### Among crystals that contain barium, a crystal with the wanted mean nearest-neighbour distance

One candidate at a time, PBEsol calculations in the unnamed plane-wave code give the mean nearest-neighbour distance of 10 crystals that contain barium, with the aim of reaching 2.5840 Å within 0.0200 Å. The table below gives the known mean atomic mass of each candidate.

```
candidate	structure	mean atomic mass (u)
BaSnS2	P2_1/c	80
Ba3ZrTi2O9	Amm2	50
BaSrFeBiO6	F-43m	59
Ba2CdAs2	Cmc2_1	107
Ba2HfPbO6	P4/mmm	76
Ba4ZrHfPb2O12	I4/mmm	71
Ba2Sn3PbO9	P4/mmm	65
Ba2LaRuO6	P-1	61
BaSrHfPbO6	Pmm2	71
BaNiSe3	P6_3/mmc	87
```

Since earlier results for crystals that contain barium show a higher mean atomic mass mostly going with a larger mean nearest-neighbour distance, the mean atomic mass is used to guide the choice.

1. For the first candidate, Ba4ZrHfPb2O12, the calculated mean nearest-neighbour distance is 2.2636 Å.
2. The result is too low. Turning to a higher mean atomic mass, the next candidate is BaNiSe3 (87 u), which gives 2.5909 Å.

The crystal therefore meets the condition, and no further candidates need to be checked.